For As2Se3 (single layer), we search for the share of Se replaced by S that gives an ionisation energy of 5.570 eV, with a tolerance of 0.040 eV. The calculations use HSE06@PBE in GPAW 26.7.0. Structure relaxation was done beforehand, using PBEsol. Calculations are limited to this set: 0, 33.3, 83.3 and 100 %.

The first setting is 83.3 %, which gives 6.096 eV. The value is above the target, but from a single run we cannot tell the direction. A second run at 33.3 % gives 5.713 eV.

A linear estimate from the last two runs points to about 15 %. We take 0 %, the closest available setting, and get 5.585 eV. The result lies within the tolerance, which completes the search.